I looked for the biaxial strain in the (110) plane at which the maximum atomic spin moment of Ti4CoNiCu2 (P4mm) hits 1.307 μB (tolerance 0.004 μB), using PBE in CP2K. Runs are only available at 0, +1.2, +2.4 and +3.6 %.

At +1.2 % the result is 1.257 μB. Too low, but one run can't show which way to move. A second run at 0 %: 1.223 μB.

Wrong way. Going to the other side, +3.6 % gives 1.304 μB. Close enough to 1.307 μB, so that ends the search after three runs.